**Finding a crystal with a chosen band gap among crystals that contain zinc**

Our question: which of 10 crystals that contain zinc has a band gap of 3.536 eV, within 0.090 eV? We calculate the band gap for one candidate at a time, with DD-RSH-CAM in VASP. All structures had already been relaxed with r2SCAN. The calculations here used those structures.

The mean atomic mass needs no new calculation. Here are the known values for all candidates.

| candidate | mean atomic mass (u) |
|---|---|
| MgZnTe2 (P-4m2) | 86.2 |
| MgZnS2 (R3m) | 38.5 |
| Zn2AlAgS4 (I-42m) | 49.2 |
| MgZnSe2 (R3m) | 61.9 |
| Zn3HgSeS3 (P3m1) | 71.5 |
| Zn3CdS4 (P-43m) | 54.6 |
| Cu2ZnSnS4 (P-42c) | 54.9 |
| Zn2AlCuTe4 (I-42m) | 91.5 |
| MgZn3Te4 (P-43m) | 91.4 |
| Zn3BeS4 (P-43m) | 41.7 |

We can use a trend seen in crystals that contain zinc. Those with a higher mean atomic mass mostly have a smaller band gap.

We begin with MgZn3Te4. Its calculated band gap is 2.521 eV. Since the value is too low, a crystal with a lower mean atomic mass is chosen next. This is MgZnSe2, with 61.9 u, and it gives 3.602 eV. We have found the crystal we were looking for. The search is over.